**Looking for a crystal with a chosen maximum zone-centre phonon frequency without LO shift among crystals of space group P4/nmm**

In this part I wanted to find out which of 10 crystals of space group P4/nmm has a maximum zone-centre phonon frequency without LO shift of 247.52 cm⁻¹, within 20.00 cm⁻¹. I calculated the maximum zone-centre phonon frequency without LO shift for one candidate at a time with PET-OMat-S in UPET 0.3.1. The table below lists the volume per atom of each candidate, taken from earlier calculations.

| candidate | volume per atom (Å³) |
|---|---|
| BeInP | 19.1 |
| SnSO | 16.5 |
| CuMo | 14.1 |
| ThPt2Ge2 | 19.4 |
| ScHgC2 | 16.5 |
| ScInN2 | 12.3 |
| ZrNiGe2 | 16.3 |
| Cr4GaIn | 13.7 |
| SrAg2As2 | 22.7 |
| NaScInHg | 23.3 |

I chose the next candidate based on earlier results for crystals of space group P4/nmm, where a larger volume per atom usually comes with a lower maximum zone-centre phonon frequency without LO shift.

I started with SrAg2As2, which gave 198.91 cm⁻¹.

This was too low, so I chose a crystal with a smaller volume per atom next: ThPt2Ge2, whose volume per atom is 19.4 Å³. It gave 242.54 cm⁻¹.

That meets the target of 247.52 cm⁻¹ within the tolerance, so this is the crystal I wanted, found after two runs.